Which of the crystals of space group P4mm that contain oxygen has the desired maximum zone-centre phonon frequency without LO shift?

Calculations with PBEsol in the unnamed code are used to identify which of 8 crystals of space group P4mm that contain oxygen reaches a maximum zone-centre phonon frequency without LO shift of 770.71 cm⁻¹, within 10.00 cm⁻¹. The candidates are treated one at a time. Previous calculations have established the bulk modulus of all the candidates, which are summarised in the table below.

```
candidate  bulk modulus (GPa)
Th2SbIO2                   77
Th2PIO2                    49
HfTiPb2O6                 124
Th2AsIO2                   43
VCdO3                      76
ZrTiPb2O6                 113
Th2BiIO2                   69
TiSnPb2O6                 121
```

Earlier results for crystals of space group P4mm that contain oxygen show that those with a higher bulk modulus mostly also have a higher maximum zone-centre phonon frequency without LO shift, and this guides the choice among the candidates.

Calculated first, Th2SbIO2 has a maximum zone-centre phonon frequency without LO shift of 397.00 cm⁻¹. The last result lies below the target, which points to a crystal with a higher bulk modulus. HfTiPb2O6, at 124 GPa, produces 771.13 cm⁻¹. The result identifies this crystal as the one sought, which concludes the search.